## The search for a given ionisation energy among films with (100) faces

The question considered here is which of 10 films with (100) faces reaches an ionisation energy of 4.875 eV to within 0.070 eV. Calculations in CP2K 2026.2 with PBE address it, candidate by candidate. The calculations were performed on crystal structures that had first been relaxed with PBEsol. For each candidate, the band gap has been determined in previous calculations, as summarised in the table below.

| candidate | crystal structure | film | band gap (eV) |
|---|---|---|---|
| ZrHfO4(100) | Pmmn | 3.6 Å | 3.713 |
| Si5Ge(100) | Imm2 | 5.8 Å, H-capped | 1.524 |
| AlGaInSb3(100) | Imm2 | 4.4 Å | 0.950 |
| Si4GeC(100) | Imm2 | 3.6 Å | 0.318 |
| LaNbSi2O8(100) | I-4m2 | 6.9 Å | 2.519 |
| GaIn2P3(100) | Imm2 | 4.0 Å | 1.833 |
| Hf4P4C(100) | I4/mmm | 4.5 Å | 0.570 |
| VSbTe4(100) | Pmn2_1 | 3.6 Å | 0.608 |
| In3As2N(100) | Imm2 | 4.0 Å | 1.575 |
| Pb5TeSe4(100) | C2/m | 12.6 Å | 0.686 |

Among films with (100) faces, a larger band gap has generally been found to accompany a higher ionisation energy in earlier results. The selection of candidates is guided accordingly. For Hf4P4C(100), the first crystal considered, the ionisation energy comes out as 4.452 eV. The result is below the target, which points to a crystal with a larger band gap. For AlGaInSb3(100), with a band gap of 0.950 eV, the value obtained is 4.886 eV. With this result, the crystal sought has been found, the target of 4.875 eV having been met after two runs.